### Which biaxial strain in the (0001) plane brings the in-plane stress of MnCoGe (P6_3/mmc) to a set value?

Which biaxial strain in the (0001) plane gives MnCoGe (P6_3/mmc) an in-plane stress of −4.2 GPa, to within 0.7 GPa? Runs with PET-OMat-S in UPET settle the question. For this task, you pick your runs from -2, -1, +1 and +2 % and from nothing else.

Run one uses +2 % and returns 6.5 GPa. The current value is too high. From physics we know that more stretching needs more tensile stress, so −1 % is the sensible next choice. It yields −3.8 GPa. That meets the target within the tolerance. The search ends here, after two runs.